Elastic constant C44 screening of crystals that contain barium

We calculate the elastic constant C44 of 11 crystals that contain barium one by one with MACE-MPA-0 in MACE 0.3.16 until one lands within 2.0 GPa of 21.2 GPa.

The table below lists the volume per atom of each candidate from earlier calculations.

| candidate | structure | volume per atom (Å³) |
|---|---|---|
| BaNa2S2 | P-3m1 | 27.7 |
| BaSrBiSb5 | P4/mmm | 31.1 |
| Ba2TaGaO6 | P4/mmm | 13.8 |
| BaCa3Sb2O | I4mm | 28.7 |
| BaTiSe3 | cubic perovskite | 25.9 |
| Ba3ZrPb2O9 | P4/mmm | 16.1 |
| Ba3Nb2SnO9 | P-3m1 | 16.2 |
| BaPbO2 | P4/mmm | 20.1 |
| BaNb2O6 | P-31m | 16.3 |
| BaCaNb2O6 | P4mm | 13.9 |
| BaPb5 | P6/mmm | 33.9 |

Among crystals that contain barium, those with a larger volume per atom mostly have a lower elastic constant C44, according to earlier results. We use this to choose the next candidate. The first candidate is Ba3ZrPb2O9, with an elastic constant C44 of 53.8 GPa. To bring the value down, we pick a crystal with a larger volume per atom, BaTiSe3 at 25.9 Å³. It gives 21.3 GPa. This crystal meets the target of 21.2 GPa, so the search ends after two runs.